This section identifies which of 14 crystals that contain phosphorus has a minimum direct gap of 0.69 eV, within 0.05 eV. We calculated candidates one by one with PBE+D3 in GPAW 26.7.0. Structural relaxation had been done with PBEsol before these calculations. The table gives the mean atomic mass, known beforehand for all candidates.

<table>
<tr><th>candidate</th><th>mean atomic mass (u)</th></tr>
<tr><td>Cu4SnP10 (R3m)</td><td>45.51</td></tr>
<tr><td>GaIn2P3 (P3m1)</td><td>65.38</td></tr>
<tr><td>AlGaInP3 (P3m1)</td><td>50.74</td></tr>
<tr><td>AlIn3As2P2 (Pm)</td><td>72.90</td></tr>
<tr><td>ZnSnP2 (I-42d)</td><td>61.51</td></tr>
<tr><td>GaInP2 (P3m1)</td><td>61.62</td></tr>
<tr><td>Ag3PS4 (Pmn2_1)</td><td>60.35</td></tr>
<tr><td>Al4Ga4AsP7 (P3m1)</td><td>42.41</td></tr>
<tr><td>Cu4PbP10 (R3m)</td><td>51.41</td></tr>
<tr><td>Al3Ga2As3P2 (Cm)</td><td>50.71</td></tr>
<tr><td>GaInBP3 (P3m1)</td><td>48.05</td></tr>
<tr><td>GaInP2 (R3m)</td><td>61.62</td></tr>
<tr><td>Al4AsP3 (Cm)</td><td>34.47</td></tr>
<tr><td>Al2AsP (R3m)</td><td>39.96</td></tr>
</table>

Among crystals that contain phosphorus, a higher mean atomic mass mostly goes with a smaller minimum direct gap, according to earlier results. This trend guided the search.

For Cu4PbP10, the first candidate, the minimum direct gap is 0.95 eV.

To lower the result, we chose Ag3PS4, whose mean atomic mass is higher (60.35 u). This gives 1.07 eV.

The result for Ag3PS4 moved away from the target, against the rule of thumb. The mean atomic mass is not all that counts. To lower the result, we chose AlIn3As2P2, whose mean atomic mass is higher (72.90 u). This gives 0.46 eV.

A linear estimate places the target near a mean atomic mass of 68.17 u. The closest remaining candidate is GaIn2P3, with 65.38 u, which gives 0.66 eV.

With 0.66 eV, GaIn2P3 meets the target. This took four runs.